# Y6ScAlN8 (C2/m): the biaxial strain in the (001) plane that gives the wanted in-plane stress

For Y6ScAlN8 (C2/m), the biaxial strain in the (001) plane giving an in-plane stress of −3.9 GPa (within 0.4 GPa) is determined by a series of PBEsol runs in VASP 6.6.1. No settings other than -1, -0.5, +0.5 and +1 % were considered in the runs.

The search is started at +1 %, which gives 3.7 GPa. The result is too high, and more stretching needs more tensile stress. The next setting is therefore −0.5 %, for which −2.0 GPa is obtained. The target is estimated at about −1.00 % by a straight line through the last two points. A run at −1 %, the nearest available setting, gives −4.0 GPa. The target of −3.9 GPa is met within the tolerance, and the search is stopped.